In this section, 14 films with (001) faces were searched for one with an ionisation energy of 4.83 eV to within 0.10 eV. The runs were made one after another with PBEsol in CP2K. The calculations started from structures that had already been relaxed with r2SCAN. Earlier calculations had already given the band gap for every candidate. These values are collected below.

| candidate | crystal structure | film | band gap (eV) |
|---|---|---|---|
| SiGe2(001) | C2/c | 6.5 Å, H-capped | 1.117 |
| NbAlO4(001) | C2/m | 12.3 Å | 3.219 |
| HfMoN2O2(001) | C2/m | 13.0 Å | 1.230 |
| BiPO4(001) | Cmcm | 7.2 Å | 4.129 |
| Sr2PdO3(001) | Immm | 12.7 Å | 0.185 |
| OsS2(001) | Pa-3 | 8.4 Å | 0.569 |
| HfTe2(001) | Fd-3m | 5.6 Å | 0.462 |
| YNbO4(001) | P2/c | 10.5 Å | 3.496 |
| MgHf2O5(001) | Cmcm | 15.5 Å | 3.737 |
| BaCuO2(001) | Cmcm | 4.0 Å | 0.545 |
| CaMoO4(001) | I4_1/a | 8.5 Å | 3.317 |
| SiGeO4(001) | P-42_1m | 11.2 Å | 0.975 |
| AuO(001) | C2/c | 5.1 Å | 0.204 |
| BaTeO3(001) | P2_1/m | 13.5 Å | 2.570 |

Earlier results for films with (001) faces had shown that those with a larger band gap mostly had a higher ionisation energy, and this guided the choice.

1. For YNbO4(001), the first candidate, the ionisation energy was 7.34 eV.
2. As the value was above the target, SiGeO4(001) was calculated next, having a smaller band gap, 0.975 eV. It gave 6.47 eV.
3. Since the result was too high, the search moved to Sr2PdO3(001), a crystal with a smaller band gap of 0.185 eV. Its value was 2.75 eV.
4. By a linear estimate through the last two results, the target lay at a band gap of about 0.627 eV. Of those not yet calculated, OsS2(001), at 0.569 eV, came closest. It gave 4.66 eV.

At this stage the search was ended, having found no crystal that met the requirement. The guiding rule, applied to the results so far, called for a band gap between 0.569 eV and 0.975 eV. The untried candidates were examined and none lay within those bounds. OsS2(001) had given the nearest result, with 4.66 eV.